# Biaxial strain in the (0001) plane and the maximum zone-centre phonon frequency without LO shift of SnS2 (CdI2 type)

The task is to find the biaxial strain in the (0001) plane that brings the maximum zone-centre phonon frequency without LO shift of SnS2 (CdI2 type) to 339.1 cm⁻¹. A deviation of up to 0.8 cm⁻¹ is accepted. We use PBE+D3(BJ) in Quantum ESPRESSO. We can compute results at -1, -0.5, 0, +0.5 and +1 %, and at no other setting.

First, a run at 0 %. It gives 330.9 cm⁻¹. The result falls short of the target. We need a second point to find the direction. At −1 % we get 338.6 cm⁻¹. This is close enough to the target of 339.1 cm⁻¹. The search stops here.